To find where the lattice parameter c of Sc3Ga2N5 (I4/mmm) comes to 22.82 Å, within 0.10 Å, we vary the share of Ga replaced by Y and calculate each setting with PBEsol in Quantum ESPRESSO. Each candidate setting must come from this list: 0, 25, 50, 75 and 100 %.

Starting at 0 %, we get 21.46 Å. No setting lies past the first one, and that first run gives a value that is too low. The search therefore turns to the remaining side and tries 25 %, which produces 21.98 Å. A linear estimate from the last two results points to about 65 %. We run the closest setting, 75 %, and get 23.06 Å. With 25 % and 75 % on either side of the target, we choose 50 % between them and obtain 22.40 Å. Between 50 % and 75 %, which are adjacent settings, the result passes through 22.82 Å somewhere, but neither setting lands close enough. 75 % gets nearest, at 23.06 Å. A straight-line estimate places the crossing at about 66 %.